Take AlInSbAs (P3m1). We change its thickness of a film with (11-20) faces until the ionisation energy is 5.87 eV, within 0.02 eV. The calculations are PBEsol0, done in the unnamed code. The structures were relaxed beforehand. That was done with PBE. There are runs at 6.6, 10.9, 15.3 and 19.7 Å. Those are the only settings we can use.

First try: 10.9 Å. That gives 5.72 eV. The result is too low. We need a second point to see the trend. At 15.3 Å we get 5.61 eV. That step went the wrong way. So we go to the other side, to 6.6 Å. It gives 5.87 eV. This meets the target 5.87 eV within the tolerance. No more runs are needed.